Which of the crystals of two elements reaches the wanted longitudinal speed of sound

Among 12 crystals of two elements, the one with a longitudinal speed of sound of 4.7 km/s, within 0.1 km/s, was sought by calculating one candidate after another with MEAM in LAMMPS.

For each candidate, the volume per atom is already known from previous calculations and is shown below.

```
candidate   structure  volume per atom (Å³)
AlPd8          I4/mmm                 14.33
FeCo        CsCl type                 11.68
FeCo3            C2/m                 11.30
CoCu          WC type                 11.61
ZrAg             R-3m                 20.35
FePd3          I4/mmm                 14.24
Co5Pd3           C2/m                 12.74
Co4Pd          I4/mmm                 11.85
Co2Ni          I4/mmm                 11.01
CoCu2          I4/mmm                 11.68
Co3Ni      Cu3Au type                 11.00
Cu5Pt            C2/m                 12.46
```

Earlier results for crystals of two elements show that those with a larger volume per atom mostly have a lower longitudinal speed of sound, and this guided the choice of candidates.

For CoCu, the first candidate, the calculated longitudinal speed of sound is 5.7 km/s. The value is too high, which points to a crystal with a larger volume per atom, and AlPd8, whose volume per atom is 14.33 Å³, yields 4.7 km/s. That matches 4.7 km/s within the tolerance, so this crystal is the one being looked for.